The aim is the thickness of a film with (11-20) faces at which HgSe (wurtzite) has a minimum direct gap of 0.6 eV, within 0.1 eV. Runs with LDA in PySCF 2.15.1 are used to find it. All calculations use crystal structures relaxed previously with PBEsol. Runs are available only at 4.3, 6.5, 8.7 and 10.9 Å.

The run at 4.3 Å comes first and gives 1.5 eV. The starting setting lay at the limit of the range, and its value exceeded the target. All remaining candidates lay on one side of it. 8.7 Å was tried next and gave 0.8 eV. Continuing in the same direction, the next run at 10.9 Å gives 0.5 eV. The target is reached at 10.9 Å, with 0.5 eV. In total, three runs were needed.